# Selection of a crystal by density from crystals that contain titanium

The target was a density of 7.03 g/cm³, within 0.30 g/cm³, among 8 crystals that contain titanium. Calculations used MACE-MPA-0 in MACE, one candidate at a time. Each candidate's mean atomic mass was available in advance and is tabulated here.

| candidate | structure | mean atomic mass (u) |
|---|---|---|
| La2TiCuS6 | Fm-3m | 58.2 |
| ZrTiGe2 | Pmmn | 71.1 |
| TiTa3O8 | P4/mmm | 59.9 |
| TiS2 | rutile | 37.3 |
| Ti2NbCo8Cu | Pmm2 | 60.3 |
| TiCuPt | half-Heusler | 102.2 |
| Li4TiO4 | Cmcm | 15.5 |
| TiTaNbVO8 | Pm | 41.7 |

Earlier results for crystals that contain titanium showed that those with a higher mean atomic mass mostly had a higher density. This trend guided the choice of candidates.

The first candidate was TiS2, with a calculated density of 3.16 g/cm³. The result lay below the target. The next candidate, ZrTiGe2, had a higher mean atomic mass (71.1 u) and gave 6.66 g/cm³. Below target, so the search moved to a higher mean atomic mass: TiCuPt (102.2 u) gave 10.40 g/cm³. Across three runs, the closest result was 6.66 g/cm³, obtained for ZrTiGe2. The search rule and these results indicated that the wanted crystal should have a mean atomic mass between 71.1 u and 102.2 u. None of the untried candidates fell between these values, so the search ended without a match.